This memo describes a search for the biaxial strain in the (0001) plane at which BiSe (P-3m1) has a volume per atom of 29.93 Å³, with a tolerance of 0.03 Å³. The calculations use PET-MAD-S 1.6+D3(BJ) in UPET. Only the following settings can be evaluated: -1.6, -0.8, 0, +0.8 and +1.6 %.

The starting point is 0 %. The result there is 30.06 Å³. At this stage the result is too high. It is known that stretching a crystal usually gives it more volume. The search therefore moves to -1.6 %, where the value is 29.74 Å³. Using a linear estimate from the last two runs, the target lies at about -0.65 %. The nearest available setting, -0.8 %, gives 29.92 Å³. This satisfies the tolerance, and the search is concluded.

All runs discussed in the preceding text are summarized in the table below, in order of execution.

| strain (%) | volume per atom (Å³) |
|---|---|
| 0 | 30.06 |
| -1.6 | 29.74 |
| -0.8 | 29.92 |